One candidate at a time, r2SCAN+rVV10 calculations in VASP give the density of 14 crystals of four elements, with the aim of reaching 5.65 g/cm³ within 0.10 g/cm³. Each candidate's mean atomic mass is known beforehand and is shown in the following table.

```
candidate,structure,mean atomic mass (u)
Ga3B5P2N6,P3m1,26
Ge2Sb4Te5Se3,R3m,108
Ca2GeSnF8,P4mm,35
WSnSe2S2,P3m1,87
K2TaNbO6,P4/mmm,45
Ga2InSbP2,Imm2,73
Hg3Bi2S2Cl8,C2/m,91
Cs2CaH2Cl2,P4/mmm,54
Li2MnSnS4,Pc,39
Mo2Sn2Se3S5,Cm,69
TiMo3Se4S4,Pmm2,65
BaPbAsCl,Pmm2,114
Ga2GeBi2Te7,P3m1,127
Ge2SnSb2Se6,R3m,89
```

For crystals of four elements, earlier results indicate that the mean atomic mass and the density tend to rise together: a higher mean atomic mass mostly means a higher density. The choice of candidates follows this.

The first candidate is Ga2GeBi2Te7, and its density comes out as 6.96 g/cm³.

The result is too high. Turning to a lower mean atomic mass, the next candidate is Hg3Bi2S2Cl8 (91 u), which gives 5.71 g/cm³.

This crystal is the one that was looked for, and the search ends after two runs.